**Search over strain along [0001] under uniaxial stress for a chosen volume per atom of Mg4ZnHgAs4 (P3m1)**

This search looks for the strain along [0001] under uniaxial stress at which the volume per atom of Mg4ZnHgAs4 (P3m1) hits 20.66 Å³ to within 0.02 Å³, using TPSS as implemented in VASP 6.6.1. Calculations can be done at -4.5, -3, -1.5 and 0 %, and at no other setting.

Starting point: -1.5 %, which gives 20.96 Å³. Our last value was too high, and since stretching a crystal usually gives it more volume, we know where to look next. The run at -3 % gives 20.80 Å³. The linear estimate from the two latest results is about -4.3 %. At -4.5 %, the nearest available setting, the result is 20.66 Å³. The result lies within the tolerance, and we stop the search at this point.